Strain along [010] under uniaxial stress as a control on the minimum direct gap of LiZnSb (P6_3mc)

This search targets a minimum direct gap of 0.735 eV, within 0.020 eV, for LiZnSb (P6_3mc). The variable is the strain along [010] under uniaxial stress, and AM05+U calculations in VASP 6.6.1 supply each value. A prior relaxation with LDA supplies the crystal structures for these calculations. Only the settings -2.4, -1.2, 0, +1.2 and +2.4 % enter the calculations, so the answer must come from among them.

A first run at 0 % returns 0.610 eV. We need a second point to find the direction, as the result is too low. At +1.2 %, the calculation yields 0.526 eV.

The result moves away from the target. We turn to the other side, at −1.2 %, and obtain 0.687 eV. A straight line through the last two runs reaches the target at about −1.9 %. The nearest available setting is −2.4 %, and it gives 0.743 eV. The value now falls within the tolerance, which ends the search after four runs.